Crystals of space group P4/mmm that contain cadmium: matching a target shear modulus

Which of 10 crystals of space group P4/mmm that contain cadmium has a shear modulus of 11.03 GPa, within 2.00 GPa? Each candidate is calculated in turn. The calculations use r2SCAN in VASP.

The mean nearest-neighbour distance of every candidate is known from earlier calculations. It is listed below.

```
candidate,mean nearest-neighbour distance (Å)
CdPd,2.833
CdCoO2,2.232
CaCdO2,2.376
MgCd,3.028
HgCdSe2,2.858
SrCdO2,2.464
Cd2TeS,2.895
CdCo2Si,2.434
Cd3BN3,1.895
MgCdO2,2.266
```

Earlier results cover crystals of space group P4/mmm that contain cadmium. In them, a lower shear modulus usually accompanies a larger mean nearest-neighbour distance. That trend guides which candidate comes next.

The first candidate is MgCdO2. Its shear modulus comes out at 75.67 GPa. The result is above the target. So a crystal with a larger mean nearest-neighbour distance comes next: MgCd, at 3.028 Å. It yields 11.22 GPa. That is the crystal looked for. No further candidates are needed.